The question was which of these 12 elemental crystals has a Fermi velocity of 3.036 ×10⁵ m/s, give or take 0.300 ×10⁵ m/s. I ran the candidates one by one with r2SCAN+rVV10 in the unnamed code.

Below is what earlier calculations give for the volume per atom of each candidate.

| candidate | volume per atom (Å³) |
|---|---|
| Pd (fcc) | 14.72 |
| Co (bcc) | 10.85 |
| Co (fcc) | 10.71 |
| Cu (R-3m) | 11.29 |
| Ru (hcp) | 13.38 |
| Fe (bcc) | 11.59 |
| Ni (bcc) | 10.46 |
| Cu (fcc) | 11.30 |
| Rh (fcc) | 13.59 |
| Ti (bcc) | 17.72 |
| Pd (R-3m) | 14.75 |
| Rh (hcp) | 13.63 |

The choice follows a trend seen for elemental crystals: where the volume per atom is larger, the Fermi velocity is mostly lower.

The first candidate was Co (bcc). Its Fermi velocity came out at 5.032 ×10⁵ m/s.

Too high. Next was Fe, with a larger volume per atom of 11.59 Å³. The result was 4.479 ×10⁵ m/s.

Drawing a straight line through the last two points gives a volume per atom of roughly 13.52 Å³. Rh (fcc), at 13.59 Å³, is the nearest one left. It gave 6.444 ×10⁵ m/s.

The rule of thumb failed for Rh (fcc). Its result moved away from the target, so volume per atom doesn't decide everything. The search went on. Because the result was too high, I looked for a larger volume per atom and chose Pd (R-3m) at 14.75 Å³. I got 2.412 ×10⁵ m/s.

The last two results, on a straight line, call for a volume per atom near 14.57 Å³. Among the remaining crystals, Pd (fcc) is closest with 14.72 Å³. Its result was 2.940 ×10⁵ m/s.

That matches 3.036 ×10⁵ m/s within the tolerance. This is the one. It took five runs.